Find the strain along [11-20] under uniaxial stress at which WSiC2 (P6_3mc) has a uniaxial stress of 4.79 GPa, within 1.00 GPa. The runs use PBE in GPAW. The search is restricted to -3, -1.5, +1.5 and +3 %, since no other settings can be run.

At -1.5 %, the first run gives -5.27 GPa. The value is too low. We know that more stretching needs more tensile stress, so +1.5 % is the setting to try, and it yields 4.98 GPa.

This lies within the tolerance, so the search ends after two runs. An interpolation between the runs gives about +1.44 % for exactly 4.79 GPa.